Target effective hole mass search across crystals of space group P-4m2

We go through 11 crystals of space group P-4m2 one at a time, computing the effective hole mass with mBJ in VASP, until one lands within 0.050 mₑ of 1.255 mₑ. Before these calculations, another method, PBEsol, relaxes the crystal structures. The minimum direct gaps of the candidates come from earlier calculations and are listed below.

```
candidate	minimum direct gap (eV)
GaInP2	2.0
InBN2	1.7
GaBP2	1.5
YAlN2	3.2
Zr2HfSiO8	3.2
GaAlP2	2.5
ScInN2	3.0
YTaO4	4.3
MgZnTe2	2.7
InAlSb2	1.2
Hf2SiGeO8	4.8
```

Earlier results for crystals of space group P-4m2 show that those with a larger minimum direct gap mostly have a larger effective hole mass. This guides the choice of candidates.

First candidate: Hf2SiGeO8. Its effective hole mass comes out at 3.123 mₑ. The result lies above the target. Next is GaAlP2, whose minimum direct gap is smaller (2.5 eV), and it yields 0.353 mₑ. Since the value is too low, we try YAlN2, which has a larger minimum direct gap (3.2 eV). Result: 1.270 mₑ. That settles it. This crystal is the one sought, found after three runs.